Among 10 crystals with the cubic perovskite structure that contain oxygen, a crystal with a band gap of 3.14 eV, within 0.10 eV, was sought. Candidates were calculated one after another using AM05 in Quantum ESPRESSO. The following values of volume per atom, one per candidate, came from earlier calculations.

```
candidate  volume per atom (Å³)
BaPbO3                     15.6
BaTaO3                     13.5
BaMoO3                     12.9
CaSnO3                     13.1
CaSiO3                      9.2
SrTiO3                     11.9
PbTiO3                     12.1
CaTiO3                     11.4
BaTiO3                     12.7
BaWO3                      13.0
```

The choice was guided by earlier results for crystals with the cubic perovskite structure that contain oxygen: in most of them, a larger volume per atom came with a smaller band gap.

Starting with PbTiO3, the result was 1.61 eV. Since the last result fell short of the target, CaSiO3 was tried next, as its volume per atom of 9.2 Å³ was smaller. It gave 3.79 eV. The result was above the target, so the next candidate had a larger volume per atom. This was CaTiO3 (11.4 Å³), which gave 1.89 eV. Outcome of the search: no match. Following the results and the rule used to choose candidates, the volume per atom of the wanted crystal was expected to lie between 9.2 Å³ and 11.4 Å³. No untried candidate was in that window. The closest value, 3.79 eV, came from CaSiO3.